# Finding the strain along [100] under uniaxial stress that gives ZrS2 (Pca2_1) a chosen volume per atom

The aim is to find the strain along [100] under uniaxial stress that brings the volume per atom of ZrS2 (Pca2_1) to 19.40 Å³, to within 0.01 Å³. Each run is a calculation with PBEsol in the unnamed code. Calculations are available only at -1.5, -0.75, 0, +0.75 and +1.5 %.

The search begins at 0 %, which gives 19.44 Å³.
The value found up to this point is too high. Stretching a crystal usually gives it more volume, so the search moves to −0.75 %, where the result is 19.40 Å³.
This meets the target: at −0.75 % the value is 19.40 Å³, close enough to 19.40 Å³. The search took two runs.